**Selection of a crystal with a target density from crystals of space group P-6m2 that contain oxygen**

To find which of 8 crystals of space group P-6m2 that contain oxygen has a density of 6.026 g/cm³ within 0.300 g/cm³, calculations with PBE in VASP were carried out candidate by candidate.

For all candidates, the mean atomic mass is known in advance, as listed below.

```
candidate  mean atomic mass (u)
Sc2GaBiO2                    67
TaBiO                       135
LiHf4O3                      96
Mg2O5                        18
Lu3Sc2O                     105
MgO                          20
InCuO                        65
Zn2PtO3                      62
```

For crystals of space group P-6m2 that contain oxygen, earlier results indicate that the density is mostly higher where the mean atomic mass is higher. This was taken into account when the candidates were chosen. The first candidate is Mg2O5, whose density was calculated as 2.632 g/cm³. A crystal with a higher mean atomic mass was needed after this low value, and Zn2PtO3, at 62 u, was calculated, giving 8.629 g/cm³. A crystal with a lower mean atomic mass was needed after this high value, and MgO, at 20 u, was calculated, giving 2.805 g/cm³. The search for a crystal with a target of 6.026 g/cm³ ended without success. It was inferred from the results and from the guiding rule that the mean atomic mass of such a crystal should lie between 20 u and 62 u. No untried candidate was available in this range, and the closest result recorded was Zn2PtO3's, at 8.629 g/cm³.